MgGeN2 (P2_1/c): finding the biaxial strain in the (010) plane that gives the wanted minimum direct gap

At what biaxial strain in the (010) plane does the minimum direct gap of MgGeN2 (P2_1/c) reach 2.24 eV, within 0.01 eV? We answer this with RPBE calculations in VASP 6.6.1. Pick from -2, -1, 0, +1 and +2 %. Those are the only settings we can run.

First run: at 0 %, we get 2.14 eV.

Too low. We do not yet know which way the setting should move. A second run at +2 % gives 1.99 eV.

The linear estimate from the last two runs is about -1.3 %. The nearest setting is -1 %. There we get 2.19 eV.

From the last two runs, a linear estimate puts the target at about -1.8 %. We take -2 %, the closest available. It gives 2.23 eV.

That falls within the tolerance. We are done after four runs.